The question addressed here is which of 11 crystals that contain tellurium reaches a bulk modulus of 73.1 GPa, allowing a deviation of 2.0 GPa. Candidates were calculated singly with PBEsol in VASP.

The volume per atom of each candidate is known from earlier calculations and is listed in the table below.

```
candidate   structure  volume per atom (Å³)
CsLaTe2          R-3m                 41.73
In2Te3           Imm2                 35.06
Al4TeS3         Pm-3m                 19.08
Cu3SbTe4        Pm-3m                 22.93
K2LaAlTe4        C2/m                 33.92
ZnBeHgTe3        P3m1                 28.05
Zn3CdTe3Se       P3m1                 28.03
ZnBeCdTe3          Cc                 27.67
ZnCd3Te3S        Amm2                 30.11
Cd4Te3S         P-43m                 31.66
ScAuTe2          R-3m                 31.43
```

For crystals that contain tellurium, earlier results indicate that the bulk modulus is mostly lower where the volume per atom is larger. The choice of candidates follows this tendency.

The first candidate is ZnBeCdTe3, whose bulk modulus comes out as 49.6 GPa.

To raise the result, a candidate with a smaller volume per atom is needed. Al4TeS3, at 19.08 Å³, gives 73.6 GPa.

This is the crystal that was looked for, and the search concludes after two runs.